Step by step: matching a target bulk modulus among crystals of space group P2_13

Here we search among 9 crystals of space group P2_13 for a bulk modulus of 192 GPa. A result within 3 GPa counts as a match. We calculate the candidates one after another with PET-OMat-S in UPET 0.3.1.

For each candidate, the formation energy is already known from earlier calculations. The table that follows lists them.

<table>
<tr><th>candidate</th><th>formation energy (eV/atom)</th></tr>
<tr><td>AuSnSb</td><td>−0.1308</td></tr>
<tr><td>BeAu</td><td>−0.1866</td></tr>
<tr><td>NiSi</td><td>−0.3984</td></tr>
<tr><td>RuSi</td><td>−0.6195</td></tr>
<tr><td>CoGe</td><td>−0.2107</td></tr>
<tr><td>AlPt</td><td>−1.0505</td></tr>
<tr><td>MnSi</td><td>−0.4870</td></tr>
<tr><td>CoSi</td><td>−0.6134</td></tr>
<tr><td>IrSi</td><td>−0.5875</td></tr>
</table>

Earlier results for crystals of space group P2_13 show that those with a higher formation energy mostly have a lower bulk modulus. We can use this to guide our choice among the candidates.

To begin, we calculate NiSi and obtain a bulk modulus of 180 GPa.

Too low, so next comes MnSi with a lower formation energy of −0.4870 eV/atom, giving 155 GPa.

With MnSi, the value went the wrong way, even though the rule of thumb suggested otherwise. This shows that the formation energy alone does not decide the result. The search goes on. Since the value is too low, a crystal with a lower formation energy is chosen next. This is RuSi, with −0.6195 eV/atom, and it gives 192 GPa.

This time the result is 192 GPa for RuSi, and that meets the target. In total we needed three runs.